Finding the thickness of a film with (010) faces that gives Zn2SeS (Cm) the wanted electron affinity

The task is to find the thickness of a film with (010) faces at which the electron affinity of Zn2SeS (Cm) reaches 3.541 eV, within 0.020 eV. We answer this with PBEsol calculations in GPAW 26.7.0. You can pick from 3.9, 5.8, 7.8 and 9.7 Å, and no other settings are possible for the runs.

At 9.7 Å, our first calculation gives 3.667 eV.
The first run, at the outermost setting, gave a value that is too high. With that, the search can only move in one direction. Next comes 5.8 Å, with a result of 3.531 eV.
This value is close enough to the target, and we stop after two runs.